Among 15 crystals that contain tantalum, which one has a density of states near the Fermi level of 0.562 states/eV per atom to within 0.050 states/eV per atom? I find out by calculating candidates one by one with PBE, in GPAW 26.7.0.

Earlier calculations give the following values of volume per atom for the candidates.

```
candidate   structure  volume per atom (Å³)
Ta2SiGe4Pb      P-42m                  26.7
TaWC             P3m1                  13.3
TaV            P2_1/m                  16.1
Ta3Al5         P4/mmm                  16.5
TaNb2C3          Immm                  11.2
ScTaC2       P6_3/mmc                  11.7
ZrTa2WC4         Cmmm                  11.4
ZrTaSiGe         Pmm2                  17.6
TaMoN2           Pmm2                  10.6
TaWSe8           P422                  23.0
TaNbSi           P3m1                  17.7
Ta2Si          I4/mcm                  16.3
TaWSb2          P-6m2                  20.6
HfTa             Cmmm                  20.1
HfTaMo2Si4       Pmmm                  15.6
```

In earlier results for crystals that contain tantalum, crystals with a larger volume per atom mostly had a higher density of states near the Fermi level. I rely on this when picking the next candidate.

I start with TaWC and obtain 0.336 states/eV per atom. That is too low, so I turn to a crystal with a larger volume per atom: HfTaMo2Si4, whose volume per atom is 15.6 Å³. It gives 0.581 states/eV per atom. This crystal fits 0.562 states/eV per atom, and it ends the search after two runs.